## Finding the strain along [100] under uniaxial stress that gives GaAl3As4 (Amm2) the wanted transverse strain

The question here is at which strain along [100] under uniaxial stress the transverse strain of GaAl3As4 (Amm2) reaches −0.7 %, within 0.1 %. We answer it with CHGNet 0.3.0 calculations in the chgnet package. Runs can only be done at the following settings: -3, -1.5, +1.5 and +3 %.

The first result, at −3 %, is 1.2 %.

The value so far is too high. Since a crystal that is stretched in one direction usually shrinks across it, the next setting to try is −1.5 %, and it gives 0.6 %.

A straight line through the last two runs reaches the target at about +1.7 %. The nearest available setting is +1.5 %, which gives −0.7 %.

That lands within the tolerance, so we are done after three runs.